Searching crystals that contain tantalum for a crystal with the density I need

Out of 16 crystals that contain tantalum, which one has a density of 14.9 g/cm³ within 0.2 g/cm³? Candidates are calculated one at a time with PET-OMat-S in UPET 0.3.1 to answer this.

The mean atomic mass is already known for every candidate and is listed below.

| candidate | structure | mean atomic mass (u) |
|---|---|---|
| TiTaNbN3 | P3m1 | 61 |
| TaCuO3 | R-3c | 58 |
| TaRe2WP4 | Amm2 | 108 |
| TiTaPb2O6 | Pmm2 | 74 |
| Hf3TaSiGe | C2 | 136 |
| TaAgIrMo | Pmm2 | 144 |
| Ta3C2 | P6_3/mmc | 113 |
| SrTaNO2 | I4/mcm | 63 |
| Ta2AgSb3 | P-4m2 | 139 |
| TaV2SiC2 | P3m1 | 56 |
| Ta3NbSi4 | Pmm2 | 94 |
| TaAlW2Mo4 | R-3m | 120 |
| Ti3TaNb2C6 | P-6m2 | 49 |
| TiTaCo2Ru2 | Imm2 | 91 |
| Ta2CoCuSn2 | P3m1 | 120 |
| TaNb2N3 | I4/mmm | 68 |

For crystals that contain tantalum, earlier results show that the density is mostly higher where the mean atomic mass is higher, so the search follows that trend.

Starting with TaRe2WP4, the calculation gives 12.2 g/cm³. The value falls short, so the next choice is TaAgIrMo, whose mean atomic mass of 144 u is higher. Its result is 14.8 g/cm³. This is the one we were after, which ends the search after two runs.